Among 12 crystals of space group I-42m, the task is to find a crystal whose minimum optical phonon frequency is 79.74 cm⁻¹ to within 4.00 cm⁻¹. The minimum optical phonon frequency is calculated with PET-OMat-S, in UPET, candidate by candidate.

Earlier calculations give the following bulk modulus for each candidate.

```
candidate   bulk modulus (GPa)
Mg2AlCuTe4               40.53
CoCu2GeTe4               37.25
Mg2AlCuS4                65.48
GaAgHg2Te4               35.40
InCd2CuS4                58.23
TiCdCu2S4                72.26
BeCd3O4                 113.04
Zr2HfSiO8               212.59
Ag3PTe4                  40.39
Na3BiO4                  40.48
Mg2AlCuSe4               53.78
CoCu2SiTe4               49.25
```

Earlier results suggest that, within crystals of space group I-42m, the minimum optical phonon frequency is mostly higher where the bulk modulus is higher. This informs the next choice.

1. Candidate one is CoCu2SiTe4: 52.39 cm⁻¹.
2. The last result is too low, so a crystal with a higher bulk modulus comes next: TiCdCu2S4, at 72.26 GPa. It gives 61.40 cm⁻¹.
3. A straight line through the last two results puts the target at a bulk modulus of about 119.10 GPa. Of those left, BeCd3O4 comes nearest (113.04 GPa) and gives 80.47 cm⁻¹.

That matches the target of 79.74 cm⁻¹ within the tolerance, so this is the crystal looked for, found after three runs.